At what biaxial strain in the (001) plane does SiSn (C2/c) have a volume per atom of 26.91 Å³, within 0.02 Å³? This is determined by calculation, using GFN1-xTB in tblite. The settings that can be calculated are -1, -0.5, 0, +0.5 and +1 %. Values in between cannot be run.

The first run, at 0 %, gives 26.71 Å³.

The value so far is too low. Since stretching a crystal usually gives it more volume, the next setting is +1 %, on the side this indicates. It gives 26.91 Å³. The value falls within tolerance, which concludes the search after two runs.